We want to know the share of Ga replaced by Ge at which GaP (zinc blende) has a distance to the site's neighbours of 2.408 Å, to within 0.003 Å. The runs below were done with r2SCAN in the unnamed code. Keep in mind that runs exist for 0, 6.25, 12.5 and 25 % only.

At 25 %, the first run gives 2.415 Å. With the first run at the edge of the range and its value too high, there is just one direction left. We continue with 6.25 % and obtain 2.390 Å. The target is now bracketed by 6.25 % and 25 %. We continue at 12.5 %, between these two, which gives 2.402 Å. For the settings available, 2.408 Å cannot be hit. It lies between the results of the neighbouring settings 12.5 % and 25 %, and neither is within the tolerance. The nearest result is 2.402 Å, from 12.5 %. Drawing a straight line between the two gives about 18.3 % for the target.